Searching among crystals of four elements for a chosen maximum zone-centre phonon frequency without LO shift

We want to find, among 12 crystals of four elements, one whose maximum zone-centre phonon frequency without LO shift is 805.3 cm⁻¹ to within 20.0 cm⁻¹. Each candidate is calculated in turn with PET-MAD-S 1.6 in UPET 0.3.1. We begin from the bulk modulus of each candidate, known from earlier calculations and shown in the table below.

\begin{tabular}{lrr}
\hline
candidate & structure & bulk modulus (GPa) \\
\hline
Ga5SbAsP3 & R3m & 67.92 \\
Zn2HgSeS2 & Imm2 & 64.05 \\
Ca2Y2Sb2C & P-6m2 & 50.72 \\
Ga5As2P2N & R3m & 82.62 \\
Mg2Cd3Te3Se2 & Cm & 40.92 \\
Al2In4AsP5 & Pmm2 & 67.68 \\
HfTi4CN4 & Imm2 & 246.46 \\
SiGe2SnO8 & Immm & 233.48 \\
HfCu2WO6 & R-3 & 214.85 \\
MgCdHgSe3 & P3m1 & 47.62 \\
RbSrInP2 & P-4m2 & 20.33 \\
Rb2Na2Se3S3 & Cm & 18.87 \\
\hline
\end{tabular}

Since earlier results for crystals of four elements show that a higher bulk modulus mostly goes with a higher maximum zone-centre phonon frequency without LO shift, this trend serves as a guide in the search.

Starting with Ca2Y2Sb2C, we obtain 414.1 cm⁻¹.

The value lies below the target, so the next candidate should have a higher bulk modulus. We choose HfCu2WO6 (214.85 GPa) and obtain 807.5 cm⁻¹.

The result agrees with 805.3 cm⁻¹ within the tolerance, so this is the crystal that was sought.